At which biaxial strain in the (001) plane does the density of Al8CuAg3 (C222) reach 5.06 g/cm³, within 0.01 g/cm³? We answer this with a series of r2SCAN calculations in VASP. Because the runs could be performed only at -1.6, -0.8, 0, +0.8 and +1.6 %, the search for the wanted value is restricted to these settings.

A first calculation at 0 % gives 5.02 g/cm³. The value so far was too low. Because stretching a crystal usually lowers its density, the next run used -0.8 %, which gave 5.07 g/cm³. The result falls within the tolerance, which ends the search after two runs.